Goal: find the biaxial strain in the (110) plane at which the mean nearest-neighbour distance of CdO (zinc blende) equals 2.2241 Å to within 0.0010 Å. Method: MACE-MPA-0 calculations in MACE. Only the following settings can be used in a run: -2, -1, 0, +1 and +2 %.

Starting at +1 %, the calculation gives 2.2363 Å. At this point the result is too high. It is known that stretching a crystal usually moves its atoms apart. Applying this, the next setting is 0 %, and the run gives 2.2302 Å.

A straight line through the last two runs reaches the target at about -1.0 %. The nearest available setting is -1 %, and it gives 2.2238 Å. No further runs are needed, because this value is within the tolerance. In total, the search took three runs.